# Finding the biaxial strain in the (11-20) plane that gives HfTaV4 (R-3m) a chosen mean nearest-neighbour distance

This section determines the biaxial strain in the (11-20) plane that brings the mean nearest-neighbour distance of HfTaV4 (R-3m) to 2.605 Å within 0.004 Å. The calculations use PET-MAD-S 1.6 in UPET. The calculations cover only the settings -4.5, -3, -1.5 and 0 %.

The first run, at 0 %, gives 2.662 Å.
So far the value is too high. Given that stretching a crystal usually moves its atoms apart, the search turns to −3 %, where the calculation yields 2.604 Å.
This lies within the tolerance, and the search ends after two runs.
To reach exactly 2.605 Å, interpolation between the runs suggests about −2.95 %.